Finding the biaxial strain in the (010) plane for a set volume per atom in Si3Ge (Pmn2_1)

The search varies the biaxial strain in the (010) plane until the volume per atom of Si3Ge (Pmn2_1) matches 22.0 Å³ within 0.1 Å³, using SevenNet-l3i5 in SevenNet 0.13.0. Only the settings -1.5, 0, +1.5 and +3 % are available for this search.

At 0 %, the first calculation gives 21.2 Å³.

The current value is too low. It is known that stretching a crystal usually gives it more volume. This points the search to +3 %, and the run there gives 22.0 Å³. The value falls within the tolerance of the target, which ends the search.